**Films that contain strontium: search by ionisation energy**

Target: ionisation energy = 3.03 eV ± 0.20 eV. Candidates: 13 films that contain strontium. Method: HSE06 in the unnamed code, one candidate per run. The band gap of each candidate is known from earlier calculations and is listed below.

```
candidate	crystal structure	film	band gap (eV)
Sr2ZnCu2S2O2(100)	I4/mmm	4.0 Å	1.1
Sr2NF(001)	Fd-3m	7.9 Å	1.6
SrNiO3(10-10)	P6_3mc	13.9 Å	3.2
SrCu2SiS4(100)	I-42m	6.1 Å	2.5
SrCoGe2O6(001)	C2/c	5.3 Å	3.8
Sr2ZnBiP(010)	P2_1/m	4.5 Å	1.6
SrS3(010)	Aea2	4.0 Å	2.6
SrAlGaS4(100)	P4/nbm	11.0 Å	4.0
Sr3SiO(100)	Pnma	7.1 Å	0.5
SrTa2O6(11-20)	P-31m	10.6 Å	5.9
SrB2C2(100)	I4/mcm	10.8 Å	1.8
SrZnO2(010)	Pnma	8.3 Å	3.0
SrO2(100)	Cmcm	5.2 Å	3.9
```

The choice is guided by earlier results for films that contain strontium, in which a larger band gap was mostly accompanied by a higher ionisation energy.

The first run, on SrO2(100), yields 4.98 eV. Too high. Next: SrCu2SiS4(100), with a smaller band gap (2.5 eV). Result: 5.71 eV. Deviation: the result for SrCu2SiS4(100) lies further from the target, although its band gap suggested otherwise. The band gap is not decisive by itself. The search is continued. Since the value lies above the target, Sr3SiO(100) is chosen for its smaller band gap of 0.5 eV. It yields 2.09 eV. From a straight line through the two latest results, the band gap sought is about 1.0 eV, so Sr2ZnCu2S2O2(100), whose band gap of 1.1 eV is nearest among those remaining, is calculated next. It gives 2.72 eV. The result falls short of the target. The next candidate has a larger band gap: Sr2NF(001) (1.6 eV), giving 2.91 eV. This crystal is the one sought, and the search ends after five runs.